I look among 10 crystals of space group R3m for one with an elastic constant C44 of 37.1 GPa within 1.0 GPa, calculating each candidate in turn with LDA in GPAW 26.7.0. For each candidate, the formation energy is available from earlier calculations:

```
candidate  formation energy (eV/atom)
ScGaAsP                        −0.560
BaTiO3                         −3.481
B2PN                           −0.434
Y2Ni2SiTe                      −0.890
GaTlAsP                        −0.071
Al2AsP                         −0.533
GaInAsP                        −0.273
TiSi4C5                        −0.172
GaAlAs2                        −0.390
Al2SbAs                        −0.275
```

Earlier results for crystals of space group R3m show that those with a higher formation energy mostly have a lower elastic constant C44. I used this to choose among the candidates. Starting with Y2Ni2SiTe, I obtain an elastic constant C44 of 66.4 GPa. The result is too high. I move to a higher formation energy and try Al2SbAs (−0.275 eV/atom), which gives 30.5 GPa. Drawing a straight line through the last two results, I expect the target at a formation energy of about −0.388 eV/atom. GaAlAs2, with −0.390 eV/atom, is nearest and gives 37.5 GPa. With this result, the search is complete. This is the crystal I was after.